To find which of 15 crystals that contain zinc has a band gap of 2.830 eV within 0.200 eV, candidates are calculated one at a time with r2SCAN in GPAW. Structural relaxation was done beforehand with PBE, a different method from that of the calculations themselves.

For each candidate, the mean atomic mass is already known:

\begin{tabular}{lrr}
\hline
candidate & structure & mean atomic mass (u) \\
\hline
ZnSe & P6\_3mc & 72 \\
Li2ZnSi2O6 & P2 & 21 \\
ZnCdSe2 & P-4m2 & 84 \\
MgZnCdS2O & Cmc2\_1 & 47 \\
Zn4GaInOs2 & R-3m & 103 \\
Zn3TeSeS & Cm & 72 \\
Li4ZnCd3As4 & P-43m & 61 \\
ZnBe3O4 & Amm2 & 20 \\
MgZnSi2N4 & Pc & 25 \\
Mn2ZnSe4 & spinel & 70 \\
ZnGeO3 & R-3 & 37 \\
ZnSiN2 & R3m & 30 \\
Zn3Cd3Te2Se2S2 & Pm & 84 \\
SrLaNbZnO6 & F-43m & 48 \\
ZnTe & NiAs type & 96 \\
\hline
\end{tabular}

For crystals that contain zinc, earlier results suggest that the band gap is mostly smaller where the mean atomic mass is higher. The choice of candidates follows this trend. Starting with Li4ZnCd3As4, the band gap comes out at 0.467 eV. The value falls short of the target. Next is ZnBe3O4, which has a lower mean atomic mass (20 u), and it gives 4.114 eV. On a straight line through the two latest results, the target corresponds to a mean atomic mass near 34 u. Next is ZnGeO3, the closest of those left at 37 u. It gives 2.709 eV. This crystal is the one that was looked for, so the search ends after three runs.